### Finding the biaxial strain in the (001) plane at which GeO2 (rutile) reaches a target volume per atom

At what biaxial strain in the (001) plane is the volume per atom of GeO2 (rutile) 9.770 Å³, to within 0.020 Å³? We find out with PBE calculations in CP2K. Runs are possible only at -3.6, -2.4, -1.2 and 0 %.

Starting at 0 %, the calculation returns 9.941 Å³. The current result is too high. It is known that stretching a crystal usually gives it more volume. This points to -2.4 %, which gives 9.623 Å³. A straight line through the last two runs reaches the target near -1.3 %. The nearest available setting is -1.2 %, which gives 9.779 Å³. This lies within the tolerance, so the search ends after three runs.